## Locating the strain along [010] under uniaxial stress at which NaGe2N3 (Cmc2_1) attains a target volume per atom

Objective: the strain along [010] under uniaxial stress at which NaGe2N3 (Cmc2_1) has a volume per atom of 12.07 Å³, to within 0.01 Å³. Method: r2SCAN+D3(BJ)-ATM as implemented in the unnamed plane-wave code. Calculations are available only at the following settings: -2.25, -1.5, -0.75 and 0 %.

Starting at 0 %, the calculation returns 12.09 Å³. The result so far is too high. Given that stretching a crystal usually gives it more volume, −0.75 % is chosen next and yields 12.04 Å³. The target of 12.07 Å³ falls between the results of the adjacent settings −0.75 % and 0 %, and neither result lies within the tolerance, so no setting qualifies. The best available is 0 %, giving 12.09 Å³. Interpolating linearly gives an estimate of about −0.30 %.